Among 10 crystals that contain copper, we looked for one with a Young's modulus of 56.94 GPa, allowing 3.00 GPa, and evaluated the candidates one by one with SevenNet-0 in SevenNet. From earlier calculations, the candidates have the following values of volume per atom.

```
candidate          volume per atom (Å³)
Cu2PtRh (C2/m)                   13.653
Mg2GaCuS4 (I-42m)                21.040
Cu5HgSbO6 (P-31c)                12.609
Ti2Al5CoCuIr (Pm)                14.256
MgCuO3 (R-3)                      9.992
AlCuAg (P3m1)                    15.193
Ni2CuPt12 (I4/m)                 14.911
FeNi6Cu (Cmmm)                   11.016
Nb2Cu3Ag (P3m1)                  15.491
ScGaCuC2 (P-4m2)                 13.374
```

Among crystals that contain copper, a larger volume per atom has mostly gone with a lower Young's modulus in earlier results, and this guides which candidate to try. A first calculation for ScGaCuC2 yields a Young's modulus of 107.23 GPa. Since the result is too high, we chose Nb2Cu3Ag, whose volume per atom is larger at 15.491 Å³, and obtained 43.25 GPa. The last two results, taken on a straight line, call for a volume per atom near 15.038 Å³, and the best match remaining, Ni2CuPt12 with 14.911 Å³, gives 124.17 GPa. Too high, so a larger volume per atom was needed next. AlCuAg, with a volume per atom of 15.193 Å³, yields 57.96 GPa. The result falls within the tolerance, so this is the crystal the search was looking for.